Finding the biaxial strain in the (111) plane that gives SiC (zinc blende) a wanted volume per atom

Here we search for the biaxial strain in the (111) plane that gives SiC (zinc blende) a volume per atom of 10.51 Å³, within 0.03 Å³, using PET-OMAD-S in UPET 0.3.1. The choice is limited to 0, +1, +2 and +3 %, the only settings at which runs can be made.

At 0 %, the first result is 10.35 Å³. So far the result is too low. We know that stretching a crystal usually gives it more volume, so we move to +1 % and get 10.53 Å³. This meets the target within the tolerance, and the search ends.